Among 9 germanium-doped crystals that contain arsenic, I searched for one with a substitution energy of 1.135 eV, within 0.030 eV. The calculations used PET-OMat-S in UPET, one candidate per run. From earlier calculations we have the change in volume per atom for each candidate:

| candidate | crystal structure | defect | change in volume (%) |
|---|---|---|---|
| In4AsP3 | Pm | Ge-doped, cell of 32 atoms | 0.96 |
| Al2Ga2SbAs3 | Pmm2 | Ge-doped, cell of 32 atoms | -1.35 |
| Ga3SbAs2 | P3m1 | Ge-doped, cell of 24 atoms | -2.23 |
| La6GaAs | P4/mmm | Ge-doped, cell of 32 atoms | 0.35 |
| AlInBiAs | R3m | Ge-doped, cell of 28 atoms | -0.02 |
| Al7As5P2 | R3m | Ge-doped, cell of 42 atoms | 0.31 |
| MgGa2SnAs4 | I-42m | Ge-doped, cell of 32 atoms | 0.52 |
| CaCuAs | P6_3/mmc | Ge-doped, cell of 24 atoms | 0.33 |
| ZrCuSiAs | P4/nmm | Ge-doped, cell of 32 atoms | -0.06 |

Among germanium-doped crystals that contain arsenic, a larger change in volume per atom mostly goes with a higher substitution energy. That is what earlier results show. It guided my choice here.

Ge-doped AlInBiAs came first. Its substitution energy is 0.922 eV.

The result is below the target. I moved to a crystal with a larger change in volume per atom, Ge-doped MgGa2SnAs4 with 0.52 %. It comes out at 0.864 eV.

The rule of thumb doesn't hold for Ge-doped MgGa2SnAs4. Its result moved away from the target, so change in volume per atom is not the whole story. Being too low, the result calls for a larger change in volume per atom. Ge-doped In4AsP3, with 0.96 %, gives 1.140 eV.

So this is the crystal that meets 1.135 eV.